Using PBE in VASP, we calculate the electron affinity of 10 films with (100) faces that contain oxygen one by one until a value of 5.465 eV, within 0.100 eV, is found. Earlier calculations give the mean nearest-neighbour distance for every candidate, as listed in the following table.

```
candidate        crystal structure                     film  mean nearest-neighbour distance (Å)
Na2Ag2TeO(100)                Cmm2                   12.2 Å                               2.2263
Mg3ZnO4(100)                I4/mmm                    8.5 Å                               2.1143
ScAlGa2O6(100)                   –  12 Å, Sc at the surface                               1.8744
BaSrZrHfO6(100)                I-4                    5.9 Å                               2.1119
TiO2(100)                   rutile                   13.9 Å                               1.8764
NaTaO3(100)                   Cmcm                   10.8 Å                               1.9785
Si3GeO8(100)                  Cmmm                    9.1 Å                               1.7609
MgPbO2(100)                 P4/nmm                    6.4 Å                               2.0729
ZnSnO3(100)                   C2/m                   19.0 Å                               1.9865
MgSnO2(100)                 P4/nmm                    9.3 Å                               2.0587
```

Earlier results for films with (100) faces that contain oxygen show that those with a larger mean nearest-neighbour distance mostly have a smaller electron affinity. This guides the choice of candidates.

The calculation begins with MgSnO2(100) and yields 3.694 eV. To raise the result, we select TiO2(100), with a smaller mean nearest-neighbour distance of 1.8764 Å. Its value is 5.399 eV. This crystal meets the target, and no further candidates are examined.